Tuning the biaxial strain in the (010) plane to reach a chosen volume per atom for In4NiAg6Au (Cm)

For In4NiAg6Au (Cm), the question was which biaxial strain in the (010) plane would bring the volume per atom to 17.58 Å³, within 0.03 Å³. Runs with PBEsol in VASP 6.6.1 were made to settle it. Calculations were limited to the settings -2, -1, 0, +1 and +2 %.

Starting at +2 %, we found 18.01 Å³. The result so far was too high. Since stretching a crystal usually gives it more volume, the next run used 0 %, which gave 17.68 Å³. Drawing a straight line through the last two results, we estimated the target at about −0.6 %. We ran at −1 %, the nearest available setting, and obtained 17.51 Å³. The settings −1 % and 0 % were neighbours, and the target of 17.58 Å³ lay between their results. Neither result fell within the tolerance, so the search ended without a match. The closer of the two was −1 %, with 17.51 Å³. A straight line between the two results reached the target at about −0.6 %.